The task: find, among 11 crystals of two elements, a crystal whose effective electron mass is 0.38 mₑ, within 0.01 mₑ. Each candidate gets its own LDA calculation in Elk. r2SCAN supplies the relaxed structures on which these calculations rest.

The table lists the minimum direct gap of every candidate, taken from earlier calculations.

<table>
<tr><th>candidate</th><th>minimum direct gap (eV)</th></tr>
<tr><td>SrSe (rock salt)</td><td>2.65</td></tr>
<tr><td>SiC (zinc blende)</td><td>4.51</td></tr>
<tr><td>AgCl (rock salt)</td><td>2.76</td></tr>
<tr><td>SnC (zinc blende)</td><td>0.76</td></tr>
<tr><td>SrS (rock salt)</td><td>2.77</td></tr>
<tr><td>NaBr (rock salt)</td><td>3.84</td></tr>
<tr><td>TlF (rock salt)</td><td>1.88</td></tr>
<tr><td>CaS (rock salt)</td><td>2.98</td></tr>
<tr><td>MgS (rock salt)</td><td>3.52</td></tr>
<tr><td>CsAu (CsCl type)</td><td>1.61</td></tr>
<tr><td>CdTe (zinc blende)</td><td>0.40</td></tr>
</table>

For crystals of two elements, earlier results link a larger minimum direct gap to a larger effective electron mass in most cases. We let this steer the search.

For CaS, our first candidate, the effective electron mass is 0.41 mₑ. The value is too high. Next comes SrSe, whose minimum direct gap of 2.65 eV is smaller, and it gives 0.38 mₑ. This is the crystal we are looking for, so the search stops here.